At what pressure does In2NiCu2Ag3 (R3m) reach a density of 10.537 g/cm³, to within 0.060 g/cm³? I run PBEsol calculations in VASP to answer that. Keep in mind that the setup allows 0, 5, 10, 15 and 20 GPa and nothing else.

The first result, at 5 GPa, is 10.223 g/cm³. At this point the result is too low, and pressure raises the density. That points to 10 GPa, and the run there gives 10.547 g/cm³. That is within the tolerance, and the search stops here.